# The minimum direct gap of GaInSe2 (single layer) as a function of biaxial strain in its plane: locating a target value

At what biaxial strain in its plane does the minimum direct gap of GaInSe2 (single layer) reach 2.294 eV, to within 0.050 eV? We answer this with HSE06@PBE calculations in GPAW. Structural relaxation was carried out earlier with PBEsol and not repeated for these calculations. Since calculations could be done at 0, +1.2, +2.4 and +4.8 % only, the question must be answered among these values.

At 0 %, the starting point, the result is 2.528 eV. Starting from the end of the range gave a value that was too high. That leaves settings on one side only. With +2.4 % the result is 2.028 eV. Fitting a straight line to the last two runs puts the target at about +1.1 %. We take +1.2 %, as close as we can get, and find 2.274 eV. That is close enough to 2.294 eV, and the search stops after three runs.